At which biaxial strain in the (100) plane does the mean nearest-neighbour distance of ZrSi2GeO8 (P2/m) reach 1.8568 Å, within 0.0010 Å? We answer this with PET-OMat-S calculations in UPET. The settings available for the runs are -2, -1, 0, +1 and +2 %, and no others.

First setting: 0 %. Result: 1.8451 Å.
Our value is too low, and stretching a crystal usually moves its atoms apart. The search therefore moves to +1 %, where we get 1.8510 Å.
Following a straight line through the two latest results, the target should lie near +2.0 %. The run at +2 %, the nearest setting, gives 1.8572 Å.
That result is close enough to the target of 1.8568 Å, and we stop after three runs.